We are looking for a band gap of 2.331 eV, within 0.080 eV, among 13 crystals of four elements. The band gap is calculated for one crystal at a time, with AK13 in VASP. Keep in mind that the geometries come from an earlier relaxation with r2SCAN. To guide the choice, we use the mean atomic mass, which is known for all candidates:

```
candidate    structure  mean atomic mass (u)
AlGa3InN5          R3m                  42.1
Sc4Cu4Se7S        Imm2                  63.7
ScAg2SbS4         P2/m                  63.8
Cu2ZnSnSe4       I-42m                  78.4
SrGa2Ge2O8         P-3                  38.5
ScAl2InN4         P2/m                  33.7
ZnAlSbTe           R3m                  85.4
ScAg2BiS4         P2/m                  74.7
AlIn2Sb2As        P3m1                  95.8
Al2AgAuO4        P-6m2                  52.9
ZnCu2GeSe4       I-42m                  72.6
AlIn2Sb2P         P3m1                  88.5
MgSnAsP     I2_12_12_1                  62.2
```

This trend holds for crystals of four elements in earlier results: a higher mean atomic mass mostly comes with a smaller band gap. It helps us decide which candidate to try. First up is ZnAlSbTe, with a result of 2.139 eV. Since the result is too low, Cu2ZnSnSe4 comes next. Its mean atomic mass of 78.4 u is lower. The calculation gives 0.259 eV. Contrary to what we expected, Cu2ZnSnSe4 is further from the target. Clearly, more than the mean atomic mass matters. Being below the target, the result points to a lower mean atomic mass. For AlGa3InN5 (mean atomic mass 42.1 u), the calculation gave 1.468 eV. This is too low, so a crystal with a lower mean atomic mass is chosen next: ScAl2InN4, with a mean atomic mass of 33.7 u. It gives 2.377 eV. That matches the target of 2.331 eV, so the search ends with this crystal.